**Finding the strain along [001] under uniaxial stress that gives BaZr2PbO6 (P4/mmm) the wanted volume per atom**

Using PBEsol in Quantum ESPRESSO, we look for the strain along [001] under uniaxial stress at which BaZr2PbO6 (P4/mmm) has a volume per atom of 14.399 Å³, give or take 0.010 Å³. We can only run the calculation at -1.6, -0.8, 0, +0.8 and +1.6 %.

We start at 0 %, which gives 14.431 Å³. With the value too high at this point, the physics helps: stretching a crystal usually gives it more volume. Following that, the next setting is −1.6 %, which gave 14.300 Å³. The runs at −1.6 % and 0 % fall on either side of the target, so we go to −0.8 % in between and obtain 14.365 Å³. Between −0.8 % and 0 % the result crosses the target of 14.399 Å³, but there is no setting between them to try, and neither result is within the tolerance. The best we have is 0 %, at 14.431 Å³. A linear estimate puts the crossing near −0.39 %.